At what biaxial strain in the plane normal to [111] does the band gap of NaF (rock salt) come to 5.96 eV, to within 0.02 eV? I looked for it with PBEsol, run in the unnamed code. I can only run it at -2.5, -2.08, -1.67, -1.25, -0.83, -0.42, 0, +0.42, +0.83, +1.25, +1.67, +2.08 and +2.5 %.

I started at 0 %. That gives 6.20 eV. This is too high. I needed a second point to see the direction. At +0.42 % I get 6.16 eV. The linear estimate from the last two runs is about +2.52 %. I used +2.5 %, the closest setting, and got 5.96 eV. This one is within the tolerance. The search is finished.